The task: find, among 8 crystals that contain molybdenum, a crystal whose minimum direct gap comes within 0.01 eV of 0.74 eV. VASP computes one candidate after the other with PBE+D3(BJ). The table below shows the mean nearest-neighbour distance of every candidate, taken from earlier calculations.

```
candidate,structure,mean nearest-neighbour distance (Å)
WMo3Se5S3,Pm,2.453
WMo3TeS7,P3m1,2.431
Mo2TeSe2S,P2_1/m,2.492
NbReMo2S8,Imm2,2.399
WMo3Se2S6,Cm,2.421
WMoTe2SeS,Pmn2_1,2.548
Mo2Se3S,P2_1/m,2.463
WMo2Se2S4,Cm,2.426
```

Earlier data on crystals that contain molybdenum suggest that the mean nearest-neighbour distance and the minimum direct gap move apart: a larger mean nearest-neighbour distance mostly comes with a smaller minimum direct gap. The choice of candidates follows this.

1. For NbReMo2S8, the first candidate, the calculation returns 1.49 eV.
2. Too high. We turn to WMoTe2SeS, whose mean nearest-neighbour distance is larger at 2.548 Å, and obtain 0.74 eV.

With that, the search finds its crystal and ends.